# Screening crystals of 5 elements by density of states near the Fermi level

We look for a crystal with a density of states near the Fermi level of 0.47 states/eV per atom, within 0.01 states/eV per atom. There are 11 crystals of 5 elements to choose from. Each candidate is calculated on its own, with LAK in VASP. The structures used here come from an earlier relaxation with PBEsol, which is another method.

Each candidate has a known mean atomic mass. You find it in the following table.

```
candidate,structure,mean atomic mass (u)
SrLaTiFeO6,F-43m,42.62
CoNiPd2Si2Sn2,Pm,78.01
SrHfNbPbO6,F-43m,66.22
Ti2CoNiPd2Si2,Pm,60.30
CoPdPt2Si2Ge2,I4mm,94.62
SrCaScGeO6,F-43m,34.13
SrCaScIrO6,F-43m,46.09
SrCaScReO6,F-43m,45.49
CoNiPd2Si2Ge2,Pm,66.49
SrCaScTcO6,F-43m,36.56
In2Sb2Te4SeS,Imm2,109.46
```

Earlier results for crystals of 5 elements show a pattern. Those with a higher mean atomic mass mostly have a lower density of states near the Fermi level. This guides our choice. Candidate 1 is SrCaScTcO6. We get a density of states near the Fermi level of 0.54 states/eV per atom. The value is above the target. So the next crystal should have a higher mean atomic mass. SrCaScIrO6 has 46.09 u, and it gives 0.25 states/eV per atom. We draw a straight line through the last two results. It points to a mean atomic mass of about 38.86 u. The closest remaining crystal is SrLaTiFeO6 (42.62 u). Its result is 0.54 states/eV per atom. Too high. We move to a higher mean atomic mass and choose SrCaScReO6, whose mean atomic mass is 45.49 u. The result is 0.47 states/eV per atom. So this crystal is the one we wanted. We stop.